## Searching films with (010) faces for a target ionisation energy

Which of these 14 films with (010) faces reaches an ionisation energy of 4.62 eV, to within 0.10 eV? To find out, we run HSE06@PBE calculations in GPAW, one crystal after another. Structure relaxation was done in an earlier step, using PBEsol.

For reference, the candidates and their band gaps from earlier calculations are:

\begin{tabular}{lrrr}
\hline
candidate & crystal structure & film & band gap (eV) \\
\hline
AlGa3SbAs3(010) & Cm & 4.1 Å & 2.1 \\
Al2GaP3(010) & – & 12 Å, P at the surface & 2.0 \\
NaLiY2Se4(010) & C2/m & 6.1 Å & 2.3 \\
Ga4SbAsP2(010) & Cm & 8.0 Å & 1.6 \\
GaInN2(010) & – & 12 Å, In at the surface & 1.4 \\
Si2N2O(010) & – & 8 Å, N at the surface & 4.5 \\
SiGeN2O(010) & Cc & 11.3 Å & 3.9 \\
Ga3InN4(010) & Cm & 8.2 Å & 2.3 \\
Ga2SeS2(010) & Cc & 13.1 Å & 2.4 \\
Cd2SnO4(010) & Pbam & 10.0 Å & 2.0 \\
GeSnTe2(010) & Cm & 4.3 Å & 1.0 \\
Al3Ga2As3P2(010) & Cm & 4.0 Å & 2.6 \\
Sn2TeS(010) & Cm & 4.3 Å & 1.6 \\
Ge5Te4S(010) & Cm & 4.1 Å & 0.9 \\
\hline
\end{tabular}

In earlier results for films with (010) faces, the ionisation energy was mostly higher where the band gap was larger. We use that to pick the next candidate. We start with NaLiY2Se4(010), which gives 4.96 eV. Too high, so we pick a candidate with a smaller band gap. Al2GaP3(010) has 2.0 eV and gives 6.02 eV. For Al2GaP3(010), the value went the wrong way despite the rule of thumb. The band gap does not tell the whole story. We need to come down, so we try Ge5Te4S(010), whose band gap of 0.9 eV is smaller. The calculation gives 4.72 eV. This crystal meets the target within the tolerance. The search took three runs in total.